This section searches 12 crystals that contain strontium for a crystal with a band gap of 1.051 eV, to within 0.090 eV. Each candidate in turn is calculated in CP2K 2026.2 with PBE. Values of the formation energy, known from earlier calculations, are available for all candidates and are gathered below.

| candidate | formation energy (eV/atom) |
|---|---|
| Sr2Sn2As3Cl3 (Cm) | -1.0269 |
| K2Ba3Sr2Ca (R3m) | 0.1211 |
| Ba6Sr6Pb4S3O (Fmm2) | -1.1381 |
| SrCuF3 (P2/m) | -2.6000 |
| SrMgMoPbO6 (I-4) | -2.2034 |
| BaSrRu2O6 (Amm2) | -1.6868 |
| SrZrSnPbO6 (Pm) | -2.2747 |
| Sr2MnHgO4 (P4/mmm) | -2.0615 |
| BaSrMg4Sb4 (P-3m1) | -0.7428 |
| BaSr2MgSn2O8 (P-3m1) | -2.1254 |
| Sr2ZnS3 (Pnma) | -1.7008 |
| SrZrC4 (C2/m) | -0.0357 |

Earlier results for crystals that contain strontium show that those with a higher formation energy mostly have a smaller band gap. This trend guides the choice of candidates. The search starts with K2Ba3Sr2Ca. Its band gap is 0.000 eV. Below the target as it is, this result calls for a crystal with a lower formation energy. The choice falls on BaSrMg4Sb4, with -0.7428 eV/atom, which gives 0.992 eV. Here the target of 1.051 eV is met, and the crystal in question has been found after two runs.